This section asks which biaxial strain in the (0001) plane gives MgTi2NiO6 (R3) a volume per atom of 10.370 Å³, within 0.020 Å³, and answers it with SevenNet-l3i5+D3(BJ) calculations in SevenNet 0.13.0. Calculations can be done at -1, 0, +1 and +2 % and at no other setting.

A first calculation at 0 % yields 10.248 Å³. It is known that stretching a crystal usually gives it more volume. With the current value too low, the search continues at +1 %, which yields 10.362 Å³. This agrees with 10.370 Å³ to within the tolerance, and the search is complete.